Which of 13 crystals that contain oxygen has a band gap of 1.29 eV, within 0.20 eV? The band gap is calculated with PBEsol+D3(BJ) in VASP, one candidate at a time. Before these calculations, the structures were relaxed using r2SCAN.

Known mean atomic mass of each candidate:

| candidate | structure | mean atomic mass (u) |
|---|---|---|
| MgAl2O4 | spinel | 20 |
| MgZnO2 | Pmmn | 30 |
| Ca2SiO4 | I4/mmm | 25 |
| MgHgO2 | Pmmn | 64 |
| AgBiO3 | R-3 | 73 |
| MgGaInO4 | R3m | 39 |
| K2BrClO6 | R3m | 29 |
| CsRbBr2O6 | R3m | 47 |
| CaSb2O6 | P-31m | 42 |
| CaZn3O4 | Amm2 | 38 |
| CdCu4HgSi2O8 | Pm | 47 |
| LiBiO3 | R-3 | 53 |
| In3Cu5O4 | P2 | 61 |

Guide: for crystals that contain oxygen, earlier results show a smaller band gap mostly where the mean atomic mass is higher.

1. For AgBiO3, tried first, the band gap comes out at 0.00 eV.
2. Too low, hence In3Cu5O4, with mean atomic mass 61 u, which is lower. It gives 0.00 eV.
3. Below the target, so a lower mean atomic mass is needed: LiBiO3, at 53 u, gives 1.31 eV.

The result meets 1.29 eV within the tolerance, and this crystal is the one looked for.